Screening crystals that contain bromine for a crystal with a given Young's modulus

We want to find, among 13 crystals that contain bromine, one whose Young's modulus is 73.09 GPa to within 3.00 GPa. Each candidate is calculated in turn with MACE-MPA-0 in MACE.

The following table gives the volume per atom of the candidates, as found in earlier calculations.

| candidate | volume per atom (Å³) |
|---|---|
| InSnBrO3 (Pmmm) | 16.564 |
| Ta4PBr (P4mm) | 19.753 |
| Rb2TeBr6 (Fm-3m) | 38.400 |
| Na12I2BrClO4 (I4/mmm) | 20.881 |
| SrCaBrCl3 (R3m) | 28.780 |
| LaYBr3Cl3 (P-6) | 28.211 |
| RbCuAgBr4 (P4/nmm) | 36.013 |
| Mg2AsBr (R-3m) | 23.416 |
| ScNbBr2N2 (P-6m2) | 18.783 |
| Rb2Li2Br2O (I4/mmm) | 25.332 |
| Bi4SbBrO4 (C2/m) | 20.510 |
| Rb3I2Br (P-3m1) | 48.474 |
| Sn8Sb4BrCl3 (R-3m) | 31.006 |

Earlier results for crystals that contain bromine show that those with a larger volume per atom mostly have a lower Young's modulus. This guides the choice of the next candidate.

The search opens with Mg2AsBr, whose Young's modulus is 35.13 GPa. That falls short, so a crystal with a smaller volume per atom is next. For InSnBrO3, with a volume per atom of 16.564 Å³, we find 124.46 GPa. A straight line through the last two results puts the target at a volume per atom of about 20.504 Å³. Of the remaining candidates, Bi4SbBrO4 comes nearest with 20.510 Å³, and it gives 72.71 GPa. That settles the search: this crystal is the one that was looked for.